**Tuning the volume per atom of HfO2 (Pbca) by biaxial strain in the (001) plane**

This run series determines the biaxial strain in the (001) plane at which the volume per atom of HfO2 (Pbca) reaches 11.909 Å³, within 0.020 Å³. Each run is a CHGNet 0.3.0 calculation in the chgnet package. Calculations are restricted to the settings -1.6, -0.8, 0, +0.8 and +1.6 %.

The search starts at 0 %. The result is 11.700 Å³. The value so far is too low. Since stretching a crystal usually gives it more volume, the next setting is taken from the side this points to. That setting is +1.6 %. It gives 11.920 Å³. The target of 11.909 Å³ is reached within the tolerance. The search stops after two runs. The exact target of 11.909 Å³ corresponds to about +1.520 %, interpolated from the runs.